**Searching crystals that contain beryllium for a wanted effective electron mass**

Goal: an effective electron mass of 0.66 mₑ, within 0.02 mₑ. Candidates: 11 crystals that contain beryllium. Method: PBE+D3(BJ) in VASP, one candidate per run. From earlier calculations, the minimum direct gap of each candidate is known:

```json
[
  {"candidate": "BeGeS3 (R3m)", "minimum direct gap (eV)": 1.13},
  {"candidate": "Be2PI (P3m1)", "minimum direct gap (eV)": 2.83},
  {"candidate": "BeSnS2 (Cm)", "minimum direct gap (eV)": 2.17},
  {"candidate": "Be2AsI (P3m1)", "minimum direct gap (eV)": 2.01},
  {"candidate": "Be3HgO4 (I-42m)", "minimum direct gap (eV)": 1.81},
  {"candidate": "BeCl2 (Ibam)", "minimum direct gap (eV)": 6.81},
  {"candidate": "Be4I5Br3 (P1)", "minimum direct gap (eV)": 4.38},
  {"candidate": "BeCdHgTe3 (P3m1)", "minimum direct gap (eV)": 0.48},
  {"candidate": "MgBe3O4 (I-42m)", "minimum direct gap (eV)": 5.88},
  {"candidate": "BeBrCl (Pbam)", "minimum direct gap (eV)": 5.96},
  {"candidate": "Li2Be2CS (P4mm)", "minimum direct gap (eV)": 2.14}
]
```

For crystals that contain beryllium, a larger minimum direct gap mostly means a larger effective electron mass. We use this to choose the next candidate.

1. First candidate: MgBe3O4. Result: 0.47 mₑ.
2. Too low. We move to a larger minimum direct gap and pick BeCl2, whose minimum direct gap is 6.81 eV. This gives 0.66 mₑ.

That matches the target. The search stops here.